# NaFeSn2O6 (C2/c): finding the biaxial strain in the (001) plane that gives a chosen density

This section determines the biaxial strain in the (001) plane at which NaFeSn2O6 (C2/c) attains a density of 4.70 g/cm³, with a tolerance of 0.01 g/cm³. All runs use MACE-MPA-0 in MACE. Only the settings -1.6, -0.8, 0, +0.8 and +1.6 % can be computed.

At 0 %, the calculation yields 4.76 g/cm³. The value so far is too high. It is known that stretching a crystal usually lowers its density. The next setting is therefore +0.8 %, on the side this points to. It gives 4.73 g/cm³.

The last two runs define a straight line. It meets the target at roughly +1.60 %, so the next run is at +1.6 %. The value is 4.70 g/cm³. This meets the target of 4.70 g/cm³ within the tolerance. The search stops after three runs.